From a pool of 13 crystals that contain aluminium, one candidate at a time is calculated with r2SCAN in the unnamed code, with the goal of finding a Debye temperature of 169 K to within 20 K.

The mean atomic mass, already known for every candidate, is listed below.

```
candidate     structure  mean atomic mass (u)
AlGaO3              R3c                    29
Al2BiAs            P3m1                    84
AlGa2InO6         P-3m1                    38
ScAlSi2O7            C2                    22
AlNi2AgTe4        I-42m                    95
InAlN2            P-4m2                    42
Sc4Al3Ru          Im-3m                    45
LuAl2       cubic Laves                    76
AlCuPt2            P3m1                   120
Al2PN             P-4m2                    25
ScAlO3              R32                    24
Al2RhRu         Heusler                    64
LiAl3        Cu3Au type                    22
```

Earlier results for crystals that contain aluminium indicate that those with a higher mean atomic mass mostly have a lower Debye temperature, and this trend guides the choice of candidates.

For the first candidate, LiAl3, the calculated Debye temperature is 597 K.

Since the result lies above the target, the next candidate should have a higher mean atomic mass. The choice is AlNi2AgTe4 (95 u), giving 162 K.

Agreement with 169 K is achieved within the tolerance, identifying this crystal as the one sought.